## Screening crystals that contain nitrogen by band gap

One of 11 crystals that contain nitrogen is to be found whose band gap is 4.1 eV, to within 0.2 eV. PBEsol+D3(BJ) calculations in VASP treat one candidate at a time. All calculations use structures relaxed earlier with PBEsol.

The mean atomic mass of each candidate is already known:

| candidate | structure | mean atomic mass (u) |
|---|---|---|
| AlGa4N5 | R3m | 37.59 |
| Li2SeC2SN2 | Pm | 22.12 |
| Si3Ge3N8 | C2 | 29.59 |
| AlN | wurtzite | 20.49 |
| Ag2SeC2SN2 | Pm | 47.35 |
| Si2GeN4 | P2_1/m | 26.40 |
| Au2SeC2SN2 | Pm | 69.63 |
| AlGaAsN | P3m1 | 46.41 |
| MgGa2GeN4 | I-4 | 36.55 |
| Si5GeN8 | R-3m | 23.22 |
| Cd2NF | R-3m | 64.46 |

The choice uses a trend from earlier results for crystals that contain nitrogen: where the mean atomic mass is higher, the band gap is mostly smaller.

1. For MgGa2GeN4, the first candidate, the band gap is 2.0 eV.
2. To raise the result, the next crystal has a lower mean atomic mass: Li2SeC2SN2, 22.12 u, giving 4.0 eV.

This crystal meets the target 4.1 eV, and the search ends.